Calculations with PBEsol in GPAW are used to determine the number of layers at which the electron affinity of PbO (P4/nmm) equals 2.317 eV, within 0.040 eV. The geometries were taken from an earlier relaxation carried out with rev-vdW-DF2. It is assumed that runs are possible at 1, 2, 3 and 5 layers and at no other settings.

First, the calculation is carried out at 3 layers. The result is 2.526 eV.

The value exceeds the target, but one run does not show which way to go. A further run at 1 layer is made, and 1.819 eV is obtained.

The results at 1 layer and 3 layers bracket the target. A run is therefore made at 2 layers, between the two, and 2.291 eV is found.

This value is accepted, as it lies within the tolerance of the target.